Screening sheets that contain lead for a given energy above the bulk

The aim is to find which of 11 sheets that contain lead has an energy above the bulk of 0.413 J/m², within 0.010 J/m². The energy above the bulk is calculated with PET-MAD-S 1.6+D3(BJ) in UPET 0.3.1, one candidate at a time. For each candidate, the mean nearest-neighbour distance has already been calculated. These values are given in the table that follows.

| candidate | form | mean nearest-neighbour distance (Å) |
|---|---|---|
| CdPb3O4 | 2 layers | 2.28 |
| SiPbCS | 2 layers | 2.03 |
| SnPb3O4 | 2 layers | 2.19 |
| MgPb3I8 | 2 layers | 3.11 |
| PbI2 | 3 layers | 3.24 |
| SnPbO2 | 4 layers | 2.25 |
| TiPbCl6 | single layer | 2.40 |
| SnPb3I8 | 2 layers | 3.22 |
| ZnPbSe2 | 4 layers | 2.58 |
| ZnPbTeSe | single layer | 2.68 |
| HgPbTe2 | 2 layers | 2.89 |

In earlier results for sheets that contain lead, those with a larger mean nearest-neighbour distance mostly had a lower energy above the bulk. The search relies on this trend when choosing candidates. The search begins with HgPbTe2, and the calculation gives 0.241 J/m². Because the last result is too low, the search moves to a crystal with a smaller mean nearest-neighbour distance, namely SnPb3O4 (2.19 Å). The result is 0.497 J/m². Drawing a straight line through the two most recent results points to a mean nearest-neighbour distance near 2.42 Å. Among the crystals left, TiPbCl6, at 2.40 Å, is nearest, and its result is 0.193 J/m². The last two results, joined by a straight line, indicate a mean nearest-neighbour distance of about 2.25 Å. The next candidate is therefore SnPbO2, whose mean nearest-neighbour distance of 2.25 Å is closest, and the calculation gives 0.411 J/m². This crystal meets the target of 0.413 J/m² within the tolerance, and the search ends after four runs.